At which biaxial strain in the (0001) plane does the density of MoB2 (R-3m) come to 7.03 g/cm³, within 0.01 g/cm³? I answered this with PET-OMat-S calculations in UPET 0.3.1. The available settings are 0, +0.5, +1 and +1.5 %. No runs are possible between or beyond these values.

The search began at 0 %, with a result of 7.08 g/cm³.

At this point the result was too high. It is known that stretching a crystal usually lowers its density, and that told me which side to search on. The next setting was +0.5 %, with a result of 7.03 g/cm³.

Since this lies within the tolerance, no further runs were needed. The search took two runs in total.